Among 12 crystals of space group I-4m2, one is sought whose minimum direct gap is 3.4 eV within 0.1 eV. Calculations with PBEsol in VASP 6.6.1 are run on one candidate after another.

Earlier calculations give the formation energy for each candidate:

<table>
<tr><th>candidate</th><th>formation energy (eV/atom)</th></tr>
<tr><td>ScAl2InN4</td><td>-1.030</td></tr>
<tr><td>Al2InP3</td><td>-0.438</td></tr>
<tr><td>SrLiGaP2</td><td>-0.786</td></tr>
<tr><td>Al2InAsP2</td><td>-0.397</td></tr>
<tr><td>TaInSi2O8</td><td>-2.606</td></tr>
<tr><td>ZrTiGe2O8</td><td>-2.469</td></tr>
<tr><td>Hf2SiSnO8</td><td>-2.857</td></tr>
<tr><td>Ga2InB2P5</td><td>-0.112</td></tr>
<tr><td>Ga5As4P</td><td>-0.325</td></tr>
<tr><td>ScPbSe2I</td><td>-0.928</td></tr>
<tr><td>KScAg4O4</td><td>-0.936</td></tr>
<tr><td>AlIn2As3</td><td>-0.263</td></tr>
</table>

Among crystals of space group I-4m2, a higher formation energy has mostly gone with a smaller minimum direct gap in earlier results. That guides the choice here.

We start with KScAg4O4 and get 1.1 eV. That is below the target. A crystal with a lower formation energy should help, so Hf2SiSnO8 (-2.857 eV/atom) is next, giving 3.5 eV. This is the crystal we were looking for, so the search stops here.